The goal is a volume per atom of 15.539 Å³, within 0.007 Å³, for InN (wurtzite), and the setting we vary is the strain along [0001] under uniaxial stress. All runs use PBEsol in VASP. Only the settings -1, -0.5, 0, +0.5 and +1 % are available for runs, so the search is limited to these.

At -1 %, the first calculation yields 15.430 Å³.

Our current value is too low. Physics points the way here: stretching a crystal usually gives it more volume. Following that, we moved to -0.5 % and obtained 15.464 Å³.

Drawing a straight line through the last two results puts the target near +0.60 %, so we run at +0.5 %, the closest setting available, and get 15.534 Å³.

This lies within the tolerance of the target, so the search ends here, after three runs.